Question: which of the 10 crystals of space group Fmm2 has a volume per atom of 17.3 Å³, within 0.9 Å³? I calculate the volume per atom with PBE in the unnamed code, one candidate at a time.

The mean atomic mass of each candidate, known before the search:

```
candidate  mean atomic mass (u)
Rh3Os5                      157
GeSb2Te4                    118
CuF3                         30
Ni3Si                        51
Al6W                         49
P                            31
RbTlS                       107
Zn3S2                        52
RuSi6                        39
Mg2C3                        17
```

For crystals of space group Fmm2, earlier results suggest that the volume per atom is mostly larger where the mean atomic mass is higher. I pick candidates on that basis. First candidate: GeSb2Te4. Its volume per atom comes out as 34.2 Å³. The result is too high. Next is Zn3S2, with a mean atomic mass of 52 u, which is lower. It gives 20.2 Å³. Taking the last two results as a straight line, the target lies at a mean atomic mass near 38 u, so I calculate RuSi6 (39 u) next: 14.9 Å³. Linear estimate: a mean atomic mass of about 45 u. Among the remaining crystals Al6W comes closest at 49 u. It gives 17.9 Å³. That is within tolerance: Al6W gives 17.9 Å³. Total: four runs.